Tuning of MgTi2O5 (Cmcm) toward a target lattice parameter c by means of the share of Ti replaced by Zr

For MgTi2O5 (Cmcm), the share of Ti replaced by Zr is sought at which a lattice parameter c of 10.1286 Å is obtained, with a tolerance of 0.0200 Å. All runs were carried out with SevenNet-0+D3(BJ) in SevenNet 0.13.0. Only the settings 0, 25, 50, 75 and 100 % could be sampled in the runs.

The initial run is performed at 75 % and gives 10.3438 Å. This value is too high. Since a single run does not show in which direction the setting must be changed, a second calculation is performed at 100 %, which gives 10.4682 Å.

The last two runs define a straight line that meets the target near 32 %. The closest setting that can be used is 25 %, which gives 10.1309 Å. The target value, 10.1286 Å, is thus reached within the tolerance, and the search was stopped.